**Finding the pressure that gives InBSbAs (R3m) the volume per atom we want**

This example shows how to search for the pressure that brings the volume per atom of InBSbAs (R3m) to 21.31 Å³, within 0.07 Å³. Each run is a PET-OMat-S calculation in UPET. Runs are possible at 0, 1, 2 and 3 GPa, and at no other settings in between or beyond these.

We begin at 0 GPa, which gives 22.05 Å³. So far the value is too high. Since pressure lowers the volume per atom, the next setting to try is 1 GPa, which gives 21.52 Å³.

The last step went the right way but not far enough, so we go further, to 2 GPa. This gives 21.15 Å³. No setting meets the tolerance. The target of 21.31 Å³ falls between the results for 1 GPa and 2 GPa, which are next to each other in the list of settings. Of these, 2 GPa comes closest, giving 21.15 Å³. Drawing a straight line between the two results suggests the target would be reached at roughly 1.6 GPa.